### Control of net spin moment per atom in GdScO3 (Pnma) by share of Gd replaced by Y

The aim is to find the share of Gd replaced by Y at which GdScO3 (Pnma) has a net spin moment per atom of 0.49 μB, within 0.07 μB. The net spin moment per atom is calculated with PBEsol+SOC in VASP. The crystal structures were relaxed beforehand with PBEsol. The available settings are limited to 0, 25, 50 and 75 %.

We start at 25 %, which gives 1.04 μB. This lies above the target, and the direction is not yet known. The second run, at 75 %, gives 0.35 μB.

Since the results at 25 % and 75 % bracket the target, a run at 50 % follows. It gives 0.70 μB. The search ends without a match. Settings 50 % and 75 % are neighbours and bracket 0.49 μB, yet both results fall outside the tolerance. The nearest result is 0.35 μB, from 75 %, and a straight line between the two gives the target at roughly 65 %.